The task is to find the biaxial strain in the (110) plane that brings the strain normal to the plane of BeS (zinc blende) to −0.4 %, within 0.1 %. Each run is a PBEsol calculation in Quantum ESPRESSO. Only the settings -1.5, -0.75, +0.75 and +1.5 % are open to us.

The search starts at −1.5 %, which gives 0.8 %. So far the value is too high. We know that a crystal that is stretched in a plane usually gets thinner across it. The search therefore moves to +0.75 %. The result is −0.4 %. The result is close enough to −0.4 %. The search is complete after two runs.